## Which of the films that contain germanium has the wanted ionisation energy

Problem: which of the 9 films that contain germanium has an ionisation energy of 5.002 eV, to within 0.200 eV? The ionisation energy is calculated with HSE06@PBE in GPAW, one candidate at a time. The crystal structures had previously been relaxed with r2SCAN.

Earlier calculations give the band gap of each candidate, listed below.

| candidate | crystal structure | film | band gap (eV) |
|---|---|---|---|
| SiGe4(100) | C2/m | 5.7 Å, H-capped | 2.470 |
| MgGeN2(11-20) | R3m | 9.6 Å | 1.932 |
| SiGeO4(001) | C2 | 12.7 Å | 5.048 |
| CdGeO3(11-20) | R-3c | 5.3 Å | 2.727 |
| SiGe(010) | Cm | 5.9 Å, H-capped | 2.120 |
| Si3Ge(110) | Cmcm | 19.0 Å, H-capped | 1.305 |
| CsGeCl3(11-20) | R3m | 7.7 Å | 4.120 |
| HfGeO4(10-10) | P6_3mc | 5.2 Å | 2.941 |
| GeO2(100) | rutile | 8.9 Å | 4.037 |

For films that contain germanium, earlier results show the ionisation energy is mostly higher where the band gap is larger. That points the way. We begin with CsGeCl3(11-20), which gives 6.411 eV. Since the value exceeds the target, we choose a smaller band gap: HfGeO4(10-10) (2.941 eV), which gives 7.025 eV. HfGeO4(10-10) does not follow the rule of thumb: its result lies further from the target. Other factors besides the band gap matter, and we continue. Since the value exceeds the target, we choose a smaller band gap: Si3Ge(110) (1.305 eV), which gives 4.897 eV. We have found the crystal matching 5.002 eV, after three runs.